Among 12 crystals of space group P3m1 that contain arsenic, a crystal is sought whose lattice parameter a equals 4.2216 Å to within 0.0300 Å. Candidates are calculated one after the other with LAK in VASP 6.6.1. The following table gives the mean atomic mass of every candidate, which is known in advance.

```
candidate   mean atomic mass (u)
In3As2P                     87.5
Al6SbAs3N2                  44.7
Al3AsN2                     30.6
AlGaSbAs                    73.3
AlIn2AsP2                   65.6
GaIn2AsP2                   72.7
AlWAsC                      74.4
Al5BAs6                     49.6
AlGaIn2As4                  78.3
Hg2AsCl                    127.9
GaAlAs2                     61.6
Ga2AsN                      57.1
```

Earlier results for crystals of space group P3m1 that contain arsenic show that those with a higher mean atomic mass mostly have a larger lattice parameter a. This guides the choice of candidates. The first crystal calculated is Hg2AsCl, with the result 4.5625 Å. This is too high, so a crystal with a lower mean atomic mass is taken next: In3As2P, whose mean atomic mass is 87.5 u. It gives 4.3385 Å. A straight line through the last two results puts the target at a mean atomic mass of about 66.4 u. Of the remaining candidates, AlIn2AsP2 comes nearest (65.6 u), and it gives 4.1619 Å. This is too low, so a crystal with a higher mean atomic mass is taken next: GaIn2AsP2, whose mean atomic mass is 72.7 u. It gives 4.1760 Å. As the value falls short of the target, the next candidate is chosen with a higher mean atomic mass. This is AlWAsC (74.4 u), which yields 3.6440 Å. The value obtained for AlWAsC departs from the target rather than approaching it. This shows that the mean atomic mass is not the only relevant factor, and further candidates are considered. Since the value is too low, a candidate with a higher mean atomic mass follows, namely AlGaIn2As4 with 78.3 u. The calculation gives 4.2146 Å. This crystal is the one looked for, and no further candidates need to be examined.